The in-plane stress of ReSb4 (P-1) is to be brought to -1.477 GPa, within 0.200 GPa, by choosing the biaxial strain in the (100) plane. Calculations use PBEsol in VASP. Only the settings -1, -0.5, +0.5 and +1 % are available for calculation.

At -0.5 %, the first run yields -0.788 GPa. The search has so far given a value that is too high. We used the fact that more stretching needs more tensile stress to choose the next setting. That setting is -1 %. The result is -1.583 GPa. This is within the tolerance. The search is complete. Interpolating between the runs, the exact target of -1.477 GPa lies at about -0.933 %.